Using PBE0 in VASP, I look for the pressure at which HfTiO4 (P-4m2) reaches a minimum direct gap of 4.70 eV, within 0.01 eV. The crystal structures were relaxed beforehand with PBE. Available settings: 0, 5, 10 and 20 GPa. Calculations at other settings are not possible.

At 5 GPa, the result is 4.66 eV. That is too low, and one run does not show which way to go, so I try 0 GPa. It gives 4.61 eV.

From a straight line through the last two points, the target lies at roughly 9.0 GPa. I use 10 GPa and get 4.70 eV. This result lies within the tolerance of the target, and I stop after three runs.